Search over biaxial strain in the (0001) plane for a chosen minimum optical phonon frequency of NiO2 (P-3m1)

The target is a minimum optical phonon frequency of 524.7 cm⁻¹ for NiO2 (P-3m1), with a tolerance of 0.9 cm⁻¹. The setting varied is the biaxial strain in the (0001) plane. Each run uses r2SCAN+rVV10 in the unnamed plane-wave code. Calculations are available only at -1.5, -0.75, 0, +0.75 and +1.5 %.

The first run is at 0 %. It gives 533.5 cm⁻¹. The value so far is above the target. The direction of change is not yet known. A second run at −0.75 % gives 537.8 cm⁻¹. The straight line through the last two points gives +1.53 %. The nearest possible setting is +1.5 %. There the value is 524.6 cm⁻¹. This value is close enough to the target. The search is complete.